The aim is to find the strain along [100] under uniaxial stress at which the transverse strain of BaSrHf2O6 (Cmmm) reaches −0.147 %, within 0.030 %. This is determined by calculations with PBEsol in Quantum ESPRESSO. Runs can be carried out at -1.5, -0.75, +0.75 and +1.5 % and at no other settings.

The first run, at −1.5 %, gave 0.272 %. Because a crystal that is stretched in one direction usually shrinks across it, a result that is too high indicates on which side the next setting lies. +0.75 % was therefore run, giving −0.132 %. This is within the tolerance of the target, and the search was ended after two runs.